To find the share of Si replaced by As that gives NiSi (Pnma) a lattice parameter c of 5.536 Å (within 0.006 Å), we ran a series of PBEsol calculations in Quantum ESPRESSO 7.5. For this question, the choice is limited to 0, 6.25, 12.5 and 25 %, since those are the only settings at which runs are possible.

We start at 25 %. This gives 5.631 Å.

Starting from an extreme setting, the first result was too high. Settings on that side are exhausted by definition, so we move inward to 12.5 %. The result there is 5.558 Å.

Fitting a straight line to the last two runs gives about 8.7 %. The nearest available setting, 6.25 %, yields 5.533 Å.

That meets the target within the tolerance, which ends the search after three runs.